The question is at which biaxial strain in the (001) plane the mean nearest-neighbour distance of Ta3CrMo2N6 (C2/m) reaches 2.1525 Å, within 0.0008 Å. We answer it with PET-OMat-S calculations in UPET 0.3.1. The set of possible runs is limited to -2.25, -1.5, -0.75 and 0 %.

The first run, at 0 %, gives 2.1572 Å. The current value is too high. It is known that stretching a crystal usually moves its atoms apart. Following that, the next setting is -1.5 %, with a result of 2.1465 Å. A straight line through the last two results hits the target at roughly -0.66 %. The nearest setting to that is -0.75 %, which gives 2.1524 Å. So the result falls within the tolerance, and the search is finished after three runs.